This search goes through 13 crystals that contain tungsten looking for a band gap of 1.090 eV, within 0.060 eV. We run HSEsol in VASP on one candidate at a time. The crystal structures were relaxed beforehand with rev-vdW-DF2. Below is the mean atomic mass for every candidate, known before the search starts.

| candidate | mean atomic mass (u) |
|---|---|
| WMoS4 (P-6m2) | 68 |
| W2SeS3 (P2_1/m) | 90 |
| W3MoTe3S5 (Pm) | 99 |
| WMo3Te6Se2 (P3m1) | 116 |
| W3MoTe2Se6 (Pm) | 115 |
| W4Te7Se (P3m1) | 142 |
| PtWTe2Se2 (P2/m) | 132 |
| W3MoTe2SeS5 (Pm) | 95 |
| WTe3O12 (Pmm2) | 47 |
| WMoSe4 (P-6m2) | 99 |
| WMo3Te4Se4 (Pm) | 108 |
| W3MoTeSe2S5 (Pm) | 91 |
| WMo3O12 (Pm) | 41 |

Earlier results for crystals that contain tungsten show that those with a higher mean atomic mass mostly have a smaller band gap. We use this to guide the choice.

1. Starting with W3MoTe2SeS5, we get a band gap of 1.369 eV.
2. The result is above the target, so the next pick has a higher mean atomic mass. That is WMo3Te4Se4, with 108 u, and it gives 1.086 eV.

This is the one we were looking for, found after two runs.